**Identifying, among crystals that contain carbon, a crystal with a specified minimum direct gap**

To find a crystal with a minimum direct gap of 0.5 eV, within 0.1 eV, among 8 crystals that contain carbon, the candidates are calculated successively with PBEsol+D3(BJ) in GPAW. Prior to these calculations, all structures were relaxed with r2SCAN+D3(BJ).

Each candidate is listed below with its mean atomic mass, which does not need to be calculated.

| candidate | structure | mean atomic mass (u) |
|---|---|---|
| H4CSN2 | Pnma | 9.5 |
| H4C5 | P2_1/c | 7.1 |
| H3SeC4 | P2_1/c | 16.3 |
| SiCN2 | Pmn2_1 | 17.0 |
| H2Se6C7 | P-1 | 37.3 |
| H2C3S2 | P2_1/c | 14.6 |
| Te6H2C7 | P-1 | 56.8 |
| H13C14S2N2 | P-1 | 8.8 |

For crystals that contain carbon, earlier results suggest that a higher mean atomic mass usually accompanies a smaller minimum direct gap, and the candidates are chosen with this in mind.

The first calculation, for H4C5, gives a minimum direct gap of 3.1 eV.

The result lies above the target. A candidate with a higher mean atomic mass is therefore selected, namely Te6H2C7, at 56.8 u, and its calculation yields 0.5 eV.

The result matches the target of 0.5 eV, so this crystal is the one sought.